## Biaxial strain in the (100) plane as a handle on the in-plane stress of MoP2 (Cmc2_1)

The goal is an in-plane stress of -6.35 GPa, within 1.00 GPa, for MoP2 (Cmc2_1). The setting to adjust is the biaxial strain in the (100) plane, and each run uses HSE06 in the unnamed plane-wave code. Runs can only be set up at the following settings: -2, -1, +1 and +2 %.

We start at +2 % and obtain 8.34 GPa. So far the result is too high, and it is known that more stretching needs more tensile stress. The search therefore continues with -1 % and obtains -4.58 GPa.

Right direction, but not far enough yet. A run at -2 % gives -9.57 GPa. In the end, neither -2 % nor -1 % gives a result within the tolerance, although -6.35 GPa lies between their results and the two settings are neighbours. The closer one is -1 %, at -4.58 GPa. A straight line through both results hits the target near -1.4 %.

The table below lists every run described above, in the order in which they were made.

\begin{tabular}{lr}
\hline
strain (\%) & in-plane stress (GPa) \\
\hline
2 & 8.34 \\
-1 & -4.58 \\
-2 & -9.57 \\
\hline
\end{tabular}